The pressure at which the lattice parameter a of AlIn3Sb2N2 (Cmm2) reaches 6.7069 Å within 0.0060 Å is sought. It is determined by PBE calculations with VASP 6.6.1. The settings available for runs are limited to 0, 1, 2 and 3 GPa.

The first run, at 0 GPa, gives 6.8266 Å.

It is known that pressure usually shortens the lattice parameters. With the current value too high, 2 GPa was therefore chosen next, and 6.7456 Å was obtained.

A straight line through the last two runs reaches the target at about 3.0 GPa. The nearest available setting is 3 GPa, which gives 6.7099 Å.

This is within the tolerance, and the search ends.